## Searching among films that contain vanadium for a given density of states near the Fermi level

Calculations with PBEsol, carried out in VASP 6.6.1 for one candidate after another, are used to find which of 10 films that contain vanadium has a density of states near the Fermi level of 0.88 states/eV per atom within 0.03 states/eV per atom. Values of the mean nearest-neighbour distance, known from earlier calculations, are available for all candidates and are gathered below.

| candidate | crystal structure | film | mean nearest-neighbour distance (Å) |
|---|---|---|---|
| TiV2W(110) | Heusler | 4.3 Å | 2.469 |
| NbVS4(100) | Cmmm | 12.3 Å | 2.322 |
| VRh2Sn(100) | I4/mmm | 6.0 Å | 2.638 |
| NbVN2(11-20) | P3m1 | 7.7 Å | 1.893 |
| LiVO2(11-20) | R-3m | 5.5 Å | 1.889 |
| TiVCN(11-20) | R3m | 4.4 Å | 1.988 |
| V2Te2S(11-20) | P-6m2 | 7.5 Å | 2.410 |
| VAu4(110) | I4/m | 4.5 Å | 2.701 |
| VPt3(111) | Cu3Au type | 4.5 Å | 2.524 |
| VRuSi(110) | half-Heusler | 8.0 Å | 2.380 |

For films that contain vanadium, earlier results link a larger mean nearest-neighbour distance to a higher density of states near the Fermi level in most cases. The choice of the next candidate follows this rule.

Calculated first, TiVCN(11-20) has a density of states near the Fermi level of 0.53 states/eV per atom.

The result lies below the target. The next candidate therefore has a larger mean nearest-neighbour distance, namely NbVS4(100) at 2.322 Å, and gives 0.70 states/eV per atom.

The linear estimate from the last two results is a mean nearest-neighbour distance of about 2.676 Å. Closest to this among those left is VAu4(110) at 2.701 Å, giving 0.88 states/eV per atom.

This crystal is the one sought, and the search ends after three runs.